Which of 14 crystals of four elements has a maximum zone-centre phonon frequency without LO shift of 606.5 cm⁻¹ within 20.0 cm⁻¹? Candidates calculated in turn with PET-OMat-S using UPET 0.3.1.

Table of candidates with mean atomic mass, known in advance:

```
candidate    structure  mean atomic mass (u)
ZrTiVN3           P3m1                    39
Ni3Pd3Si2Ge        P-6                    69
Nb3Co6AgW3          Cm                    99
TiTa4NbC6         P3m1                    78
Ti2Ta2Si3Ge       Pmm2                    77
Ca2LaTaN4        I-4m2                    57
CuAuPdSn          Pmm2                   121
Li4LaNbN4         P2/m                    32
Mn2Co2Ni3Pd       Pmm2                    64
MnCo2RuPb2       P-3m1                   115
ZrTi2NbN4       P4/mmm                    42
Zn4CdFeAu2        R-3m                   103
Zn3Pd3GeSn          Pm                    88
LiZnAuSn         F-43m                    97
```

The choice of candidates relies on earlier results for crystals of four elements, in which a higher mean atomic mass has mostly come with a lower maximum zone-centre phonon frequency without LO shift.

Li4LaNbN4 first. Result 631.5 cm⁻¹.

Too high, so the search moves to a higher mean atomic mass. ZrTi2NbN4, with 42 u, gives 590.2 cm⁻¹.

That meets the target of 606.5 cm⁻¹, so this crystal is the one looked for. Stopped after two runs.